Which pressure gives Si3GeO8 (P3) the band gap we want

I search for the pressure that gives Si3GeO8 (P3) a band gap of 4.76 eV, within 0.01 eV. The runs use PBEsol in Quantum ESPRESSO 7.5. The available runs cover 0, 1.5, 3 and 6 GPa, with nothing in between.

The first run, at 6 GPa, gives 4.90 eV. The first run was made at an extreme of the available settings, and the value obtained was too high. Only the settings on one side therefore remain, and 3 GPa is taken next. It gives 4.82 eV.

The last step goes the right way but not far enough, so I move on to 1.5 GPa. It gives 4.76 eV. That meets the target: at 1.5 GPa the value is 4.76 eV, after three runs in all.

I put all the runs described so far into the following table, in the order I made them.

| pressure (GPa) | band gap (eV) |
|---|---|
| 6 | 4.90 |
| 3 | 4.82 |
| 1.5 | 4.76 |